## Density of GaCuSe2 (I-42d) as a function of share of Se replaced by S

Which share of Se replaced by S gives GaCuSe2 (I-42d) a density of 4.84 g/cm³ within 0.06 g/cm³? Calculations with HSEsol in the unnamed plane-wave code answer this. Calculations are available only at 0, 25, 50, 75 and 100 %.

We start at 50 % and obtain 5.13 g/cm³. The value is too high, but a single point gives no direction. At 25 % the result is 5.41 g/cm³. A linear estimate from the last two points gives about 76 %. The closest setting available, 75 %, gives 4.82 g/cm³. The tolerance is met, and the search concludes.